Which of 10 crystals that contain lead has a formation energy of -2.63 eV/atom, within 0.08 eV/atom? Candidates are calculated one by one with MACE-MPA-0 in MACE.

For each candidate, earlier calculations have already given the mean nearest-neighbour distance:

```
candidate                  mean nearest-neighbour distance (Å)
RuPbO3 (cubic perovskite)                                2.168
Mn2PbTe2Se (Imm2)                                        2.725
PbTiO3 (cubic perovskite)                                2.152
BaPbSO2 (P4/mmm)                                         2.487
ZnPb3Te4 (R-3m)                                          3.151
Cd2Pb4TeSe4S (Amm2)                                      2.846
BaSn2PbO6 (Fm-3m)                                        2.247
PbO2 (Pbcn)                                              2.183
BaTi4Pb3O12 (I4mm)                                       2.007
ZrRuPb2O6 (P4/mmm)                                       2.187
```

For crystals that contain lead, a larger mean nearest-neighbour distance has mostly come with a higher formation energy in earlier results, and the choice uses this.

1. Cd2Pb4TeSe4S comes first, with a formation energy of -0.47 eV/atom.
2. Too high. A crystal with a smaller mean nearest-neighbour distance comes next: BaTi4Pb3O12, at 2.007 Å. It gives -2.67 eV/atom.

Done in two runs: this crystal is the one that was looked for.